To find the pressure at which LaGa2BiO6 (P4/mmm) has a band gap of 2.812 eV (within 0.010 eV), I did a series of PBE runs with VASP. I should mention that I'm limited to 0, 3, 6, 9 and 12 GPa, and runs at any other setting aren't possible.

The first run, at 0 GPa, gave 2.529 eV.

The first run used a setting at one end of the range, and its result was too low. That leaves only the settings on one side, so I tried 6 GPa next, which gave 2.677 eV.

Going by a straight line through the two most recent runs, the target should lie near 11.5 GPa. I used the nearest available setting, 12 GPa, which gave 2.806 eV.

That falls within the tolerance, so no further runs were needed.

In case it's useful, here is the full set of runs, in the order they were done.

```
pressure (GPa)	band gap (eV)
0	2.529
6	2.677
12	2.806
```